A search among crystals that contain aluminium for a prescribed estimated Vickers hardness

We search 12 crystals that contain aluminium for one with an estimated Vickers hardness of 3.3 GPa within 0.1 GPa, calculating estimated Vickers hardness with PET-OMAD-S in UPET 0.3.1 for one candidate at a time. Previously calculated bulk moduli for all candidates are as follows.

| candidate | bulk modulus (GPa) |
|---|---|
| AlGa4In3Sb8 (Pm) | 45 |
| Al3AsPN (Imm2) | 100 |
| Al3In3PN5 (P3m1) | 133 |
| Al5BP6 (Cm) | 89 |
| Al3GaPN3 (P3m1) | 147 |
| Al3SbAs2 (Imm2) | 61 |
| Al4SbAs3 (P-43m) | 62 |
| Al6Sb2AsP3 (P3m1) | 67 |
| Al4As3P (R3m) | 71 |
| Al3BAs2P2 (P3m1) | 85 |
| Al4InSb5 (R3m) | 49 |
| AlAs (Pa-3) | 67 |

Candidates are ordered using a trend found earlier for crystals that contain aluminium, in which a higher bulk modulus mostly goes with a higher estimated Vickers hardness.

For Al4InSb5, the first candidate, the calculated estimated Vickers hardness is 4.1 GPa. The next candidate, AlGa4In3Sb8, has a lower bulk modulus of 45 GPa, chosen because the last result was too high. Its result is 3.3 GPa. As this result lies within tolerance of the target value, this crystal is the one sought.